Among 9 crystals of the NiAs type, we search for one whose c-axis product of resistivity and mean free path is 12.14 ×10⁻¹⁶ Ω m² within 0.20 ×10⁻¹⁶ Ω m². The candidates are calculated one by one with PBEsol, using Quantum ESPRESSO 7.5.

Earlier calculations provide the volume per atom of every candidate, as summarized in the following table.

| candidate | volume per atom (Å³) |
|---|---|
| NiTe | 17.895 |
| TiAl | 16.281 |
| PdTe | 21.249 |
| AlRu | 13.709 |
| PdSb | 20.218 |
| NiSb | 16.880 |
| CoTe | 16.961 |
| LaTe | 33.271 |
| ScTe | 24.521 |

To choose among the candidates, we relied on a trend seen in earlier results for crystals of the NiAs type: a larger volume per atom mostly comes with a larger c-axis product of resistivity and mean free path.

The first candidate is LaTe, and its c-axis product of resistivity and mean free path comes out as 14.24 ×10⁻¹⁶ Ω m². Since the value is too high, the next choice is ScTe, with a smaller volume per atom of 24.521 Å³. Its result is 12.27 ×10⁻¹⁶ Ω m². This is within the tolerance of the target value, so this crystal is the one we wanted and no further candidates need to be checked.